Which of the crystals of four elements has the wanted effective hole mass?

In this exercise, the effective hole mass of 12 crystals of four elements is calculated one at a time with r2SCAN in VASP 6.6.1 until one comes within 0.1 mₑ of 0.6 mₑ. From earlier calculations, the minimum direct gap is already known for each candidate:

<table>
<tr><th>candidate</th><th>minimum direct gap (eV)</th></tr>
<tr><td>Bi4TeSeO4 (Cmmm)</td><td>1.3</td></tr>
<tr><td>Cd6TeSe3S2 (Pm)</td><td>0.8</td></tr>
<tr><td>HgGeH2O4 (Pmc2_1)</td><td>0.8</td></tr>
<tr><td>SrZrAl2O6 (I-42m)</td><td>3.2</td></tr>
<tr><td>ZnCdHgTe3 (Imm2)</td><td>0.6</td></tr>
<tr><td>Lu3Y3Ta2O14 (C2)</td><td>4.1</td></tr>
<tr><td>AlCuSeS (Pmm2)</td><td>1.6</td></tr>
<tr><td>Zn2SiH2O5 (Imm2)</td><td>4.0</td></tr>
<tr><td>SrZrAl2O6 (P4/mmm)</td><td>2.7</td></tr>
<tr><td>Cd4Te2SeS (Cm)</td><td>0.9</td></tr>
<tr><td>CsGeIBr2 (Amm2)</td><td>1.0</td></tr>
<tr><td>Al3Ga2In3N8 (Pm)</td><td>1.6</td></tr>
</table>

For crystals of four elements, the minimum direct gap and the effective hole mass mostly rise together in earlier results, with a larger minimum direct gap going with a larger effective hole mass. The choice below follows this.

The search begins with Lu3Y3Ta2O14, whose effective hole mass is 1.8 mₑ. Too high. A smaller minimum direct gap is needed, so AlCuSeS (1.6 eV) is next, giving 0.6 mₑ. The search among the candidates therefore ends with this crystal, whose result lies within the tolerance.